The question here is which of 16 crystals of space group P2_1/c has a band gap of 6.677 eV to within 0.200 eV. We calculate the band gap candidate by candidate with HSE06@PBE, using GPAW. The crystal structures had been relaxed with PBE before these calculations.

Below, the candidates are listed together with their known mean atomic mass.

\begin{tabular}{lr}
\hline
candidate & mean atomic mass (u) \\
\hline
Sr2Bi2O5 & 74.8 \\
SrLiSbS3 & 52.1 \\
HfO2 & 70.2 \\
Na2ZnS2 & 35.1 \\
Li2SO4 & 15.7 \\
Y2Si2O7 & 31.5 \\
CaBHO3 & 16.6 \\
CsBSe3 & 76.1 \\
SnSiO4 & 35.1 \\
HfSiO4 & 45.1 \\
Pb2Bi2O5 & 101.4 \\
Cs2Se & 114.9 \\
Na2ZnO2 & 28.7 \\
NbNO & 41.0 \\
Na2TaSbO6 & 44.5 \\
AgP2 & 56.6 \\
\hline
\end{tabular}

Earlier work on crystals of space group P2_1/c shows that their mean atomic mass and band gap mostly move in opposite directions: a higher mean atomic mass tends to mean a smaller band gap. This informs our choice.

First in line is Sr2Bi2O5. Its band gap is 3.169 eV.

The result falls short of the target, which points to a lower mean atomic mass. We therefore take CaBHO3 (16.6 u) and obtain 6.674 eV.

This is within the tolerance of the target value, so this crystal is the one we were looking for, found after two runs.